Which of 12 crystals of space group Cmcm has a band gap of 5.602 eV, within 0.200 eV? The band gap is calculated with HSE03 in VASP, one candidate at a time. The crystal structures were relaxed beforehand with PBEsol. The following table gives the mean atomic mass of each candidate, known before the search.

```
candidate,mean atomic mass (u)
CsCuS2,65.1
MgCdHF3,32.5
MgZnHF3,24.6
CsCuO2,57.1
CsCu2Cl3,61.1
CsCuSe2,88.6
CsAu2Br3,127.8
CsCu2Br3,83.3
BaBiClO2,82.8
CsCu2I3,106.8
MgHgHF3,47.1
Cs2PbO3,86.8
```

Earlier results for crystals of space group Cmcm show that those with a higher mean atomic mass mostly have a smaller band gap. This guides the choice of candidates.

Run 1: MgZnHF3, with a band gap of 6.655 eV.

The result exceeds the target. Next comes MgHgHF3, whose mean atomic mass is higher at 47.1 u. Result: 4.222 eV.

Linear estimate from the last two results: a mean atomic mass of about 34.3 u. The closest remaining candidate is MgCdHF3, at 32.5 u. Result: 5.736 eV.

This crystal is the one sought, and the search stops after three runs.